Which of 10 crystals of three elements has a maximum zone-centre phonon frequency without LO shift of 242 cm⁻¹, within 20 cm⁻¹? Candidates are calculated one after another with vdW-DF-cx in SIESTA.

Earlier calculations give the following values of volume per atom for the candidates.

| candidate | structure | volume per atom (Å³) |
|---|---|---|
| HfSiSe | P4/nmm | 18.113 |
| MgCoO2 | P3m1 | 11.802 |
| HfTa3C4 | Pm-3m | 11.307 |
| BiSbO4 | Cmmm | 14.943 |
| KMgF3 | cubic perovskite | 13.234 |
| LaAuO3 | cubic perovskite | 14.147 |
| Mg2PBr | R3m | 27.919 |
| TaBiO4 | Cmmm | 14.390 |
| KHgCl3 | cubic perovskite | 28.166 |
| ZrHfSe4 | C2/m | 24.837 |

Earlier results for crystals of three elements show that those with a larger volume per atom mostly have a lower maximum zone-centre phonon frequency without LO shift. This is used to guide the choice of candidates.

HfSiSe is calculated first, giving 342 cm⁻¹. Too high. A larger volume per atom is chosen next, that of ZrHfSe4 (24.837 Å³), which yields 237 cm⁻¹. This crystal is therefore the one that was sought, and the search ends.